The question is at which biaxial strain in the (100) plane the in-plane stress of Fe4Co3Pt (P4/mmm) reaches 1.665 GPa, to within 0.100 GPa. We answer it by calculation with PET-OMat-S in UPET. We should keep in mind that runs can only be made at the following settings: -2, -1, +1 and +2 %.

The first calculation is done at +1 %. It gives 0.703 GPa. The value so far is too low. Since more stretching needs more tensile stress, the next setting should lie on the side this indicates, and so we take +2 %, which gives 1.648 GPa. That lies within the tolerance of the target, so the search ends here.